The task was to find the biaxial strain in the (001) plane that brought the maximum zone-centre phonon frequency without LO shift of NbP (I4_1md) to 360.71 cm⁻¹, within 0.60 cm⁻¹. Each run was a PET-OMat-S calculation done in UPET 0.3.1. We could only run calculations at 0, +0.75, +1.5 and +2.25 %, so we limited the search to these settings.

The first run, at +1.5 %, gave 359.12 cm⁻¹. We were below the target and did not yet know the direction, so we tested +2.25 %. The result was 356.52 cm⁻¹. From the last two points, a straight line gave about +1.04 % for the target. The nearest available setting was +0.75 %. It gave 361.99 cm⁻¹. The search ended without a setting that worked. The target of 360.71 cm⁻¹ lay between the results for +0.75 % and +1.5 %, which were neighbours among the available settings, but neither result was within the tolerance. The closer one was +0.75 %, with 361.99 cm⁻¹. A straight line between the two results reached the target at about +1.08 %.

The following table summarizes each run described above, from the first to the last.

```
strain (%)  max. phonon at Γ, no LO shift (cm⁻¹)
1.5                                       359.12
2.25                                      356.52
0.75                                      361.99
```